## Searching among crystals that contain aluminium for a crystal with a chosen effective hole mass

The question here is which of 10 crystals that contain aluminium has an effective hole mass of 0.25 mₑ, within 0.04 mₑ. The effective hole mass is calculated for one candidate at a time with PBE+D4 in CP2K 2026.2. A prior relaxation with PBEsol provided the crystal structures on which these calculations are based. The table below lists the band gap of each candidate, as known from earlier calculations.

| candidate | structure | band gap (eV) |
|---|---|---|
| MgAlGaO4 | Imma | 3.913 |
| Al2Ga3P5 | R3m | 1.540 |
| Al4BSbAs4 | Imm2 | 1.049 |
| AlGaIn4P6 | P1 | 1.050 |
| AlGaIn6P8 | Pm | 0.796 |
| AlGa3In8P12 | P1 | 0.897 |
| Mg2AlTlBr8 | Cmmm | 0.861 |
| Mg2AlTlI8 | Cmmm | 0.298 |
| LaLuAl2O6 | I-42m | 3.836 |
| AlGaIn6N8 | P3m1 | 0.388 |

Since, among crystals that contain aluminium, the effective hole mass has mostly been larger where the band gap is larger, the workflow takes this into account when choosing the next candidate.

Beginning with AlGaIn6P8, the workflow obtains an effective hole mass of 0.17 mₑ. Since the result lies below the target, a crystal with a larger band gap is taken next: Al4BSbAs4, at 1.049 eV, which gives 0.22 mₑ. Since the result lies within the tolerance around the target of 0.25 mₑ, this crystal is the one sought, and the search is complete.